Which of 9 crystals that contain silicon has a minimum direct gap of 0.7 eV, within 0.1 eV? Calculations with PBE in Quantum ESPRESSO 7.5 are run for one candidate at a time. All calculations start from structures that had been relaxed with PBEsol.

The mean atomic mass is already known for every candidate. The table below lists it.

| candidate | mean atomic mass (u) |
|---|---|
| SiGe5N8 (I-4) | 35.95 |
| Si5SnC6 (P3m1) | 27.60 |
| SiGe (Pm) | 50.36 |
| Si2GeSnO8 (Immm) | 31.29 |
| SiGe3Sn2N8 (Cm) | 42.53 |
| Mg4SiPbO8 (F-43m) | 32.89 |
| ZrHf2SiO8 (I-4m2) | 50.36 |
| RuSi (P2_13) | 64.58 |
| TiSiO4 (Ima2) | 23.32 |

Earlier work on crystals that contain silicon links the mean atomic mass to the minimum direct gap inversely. Where the mean atomic mass is higher, the minimum direct gap mostly falls. This guides the selection. For the first candidate, SiGe3Sn2N8, the minimum direct gap is 1.2 eV. The result is above the target. Moving to a higher mean atomic mass leads to SiGe, whose mean atomic mass is 50.36 u. The calculation gives 0.6 eV. This crystal meets the target of 0.7 eV within the tolerance. Two runs were needed in total.